Search over the thickness of a film with (110) faces for Al2CuIr (Cmme), target density of states near the Fermi level 0.543 states/eV per atom, tolerance 0.010 states/eV per atom. Method r2SCAN, program unnamed. Available settings for the runs: 4.3, 6.5, 8.7 and 10.8 Å. No other values can be run.

Initial setting 10.8 Å. Result: 0.289 states/eV per atom.
The starting setting was the end of the available range, and its value was too low. The search can move in one direction only. Next: 8.7 Å, giving 0.356 states/eV per atom.
The step was in the right direction but fell short. At 6.5 Å the result is 0.457 states/eV per atom.
Right direction, too short a step. Run at 4.3 Å: 0.541 states/eV per atom.
That meets the target 0.543 states/eV per atom within tolerance. Search stopped after four runs.